**Exercise: adjusting the biaxial strain in the (11-20) plane to set the density of Al3Pd2 (P-3m1)**

The task is to find the biaxial strain in the (11-20) plane at which Al3Pd2 (P-3m1) has a density of 6.220 g/cm³, within 0.020 g/cm³. The calculations are carried out with PET-OMat-S in UPET. The runs are restricted to -3, -1.5, 0, +1.5 and +3 %, and no other settings can be used.

At 0 %, the first calculation gives 5.998 g/cm³.
At this stage the value is too low. We know that stretching a crystal usually lowers its density, so we move to -3 % and obtain 6.224 g/cm³.
This result is close enough to the target, so no further runs are needed.
If we interpolate between the runs, exactly 6.220 g/cm³ corresponds to about -2.95 %.